### Screening barium-doped crystals by change in volume per atom

Out of 9 barium-doped crystals, we look for one with a change in volume per atom of 2.136 %, within 0.300 %, and compute the change in volume per atom one candidate at a time with MACE-MPA-0 in MACE 0.3.16.

Earlier calculations tell us the distance to the site's neighbours of all the candidates. Let us write them down.

| candidate | crystal structure | defect | mean distance to neighbours (Å) |
|---|---|---|---|
| SrTiO3 | cubic perovskite | Ba-doped, cell of 40 atoms | 2.834 |
| KNbSO2 | P4mm | Ba-doped, cell of 30 atoms | 2.994 |
| CsO2 | I4/mmm | Ba-doped, cell of 24 atoms | 2.843 |
| Y3ScO6 | R3 | Ba-doped, cell of 30 atoms | 2.705 |
| LaC2 | I4/mmm | Ba-doped, cell of 24 atoms | 2.933 |
| SrIn2P2 | P6_3/mmc | Ba-doped, cell of 30 atoms | 3.149 |
| CsMgCl3 | P6_3/mmc | Ba-doped, cell of 30 atoms | 3.622 |
| LaSb | rock salt | Ba-doped, cell of 32 atoms | 3.412 |
| LaNbO4 | I4_1/a | Ba-doped, cell of 24 atoms | 2.710 |

Earlier results for barium-doped crystals show that those with a larger distance to the site's neighbours mostly have a smaller change in volume per atom. We use that to pick which candidate to try. The first candidate is Ba-doped CsO2, which gives -3.701 %. The result is below the target, so we go for a smaller distance to the site's neighbours. With Ba-doped LaNbO4, at 2.710 Å, we get 4.604 %. The result is above the target, so we go for a larger distance to the site's neighbours. With Ba-doped SrTiO3, at 2.834 Å, we get 0.868 %. So here is where the search ends. The results so far and the rule we follow put the distance to the site's neighbours we want between 2.710 Å and 2.834 Å, but none of the untried candidates falls in that window. The closest we get is Ba-doped SrTiO3's, at 0.868 %.